At which share of Ca replaced by Sr does the volume per atom of Ca4LiGaAs4 (Cm) reach 24.5 Å³, within 0.2 Å³? We answer this with PET-OMat-S calculations in UPET 0.3.1. We can run calculations only at 0, 25, 50, 75 and 100 %.

A first run at 75 % returns 27.3 Å³. To find the direction after a result above the target, we run at 100 % and obtain 28.4 Å³. The last two runs, joined by a straight line, point to roughly 11 %. At 0 %, the nearest available setting, the result is 24.6 Å³. This value falls within the tolerance, and the search concludes.